### Films that contain tin screened for a given ionisation energy

The question was which of 12 films that contain tin would give an ionisation energy of 4.73 eV, with a tolerance of 0.10 eV. Candidates were calculated one after the other with LAK in VASP 6.6.1. All structures used here had first been relaxed with r2SCAN. We started from the band gap of the candidates, which earlier calculations had already provided, as given below.

| candidate | crystal structure | film | band gap (eV) |
|---|---|---|---|
| Si3Sn(100) | C2/m | 13.2 Å, H-capped | 1.4 |
| SnPbTe2(110) | P4/mmm | 9.5 Å | 0.4 |
| Sn4PbTe4Se(100) | I4/mmm | 8.8 Å | 0.6 |
| PtSnSe(001) | P2_13 | 6.4 Å | 0.9 |
| SnSiO4(010) | Cmmm | 16.1 Å | 2.3 |
| SrSnTe2(001) | – | 13 Å, Sn at the surface | 0.9 |
| Ge2SnTe2Se(11-20) | P3m1 | 4.2 Å | 1.1 |
| GeSnTeSe(11-20) | R3m | 6.3 Å | 0.8 |
| Ge2SnO6(001) | C2/c | 10.6 Å | 1.9 |
| SnSeS(110) | Imma | 8.0 Å | 1.2 |
| SnO2(001) | Fd-3m | 9.0 Å | 1.7 |
| HfSnO4(110) | I4_1md | 4.8 Å | 3.0 |

For films that contain tin, earlier results had shown that the band gap and the ionisation energy mostly rose together, with a larger band gap giving a higher ionisation energy. We relied on this when choosing. First, SnSiO4(010) was calculated, giving an ionisation energy of 7.43 eV. With the result too high, we chose GeSnTeSe(11-20), whose band gap of 0.8 eV was smaller. Its calculation gave 4.82 eV. With this result close enough to 4.73 eV, the search among the crystals was complete.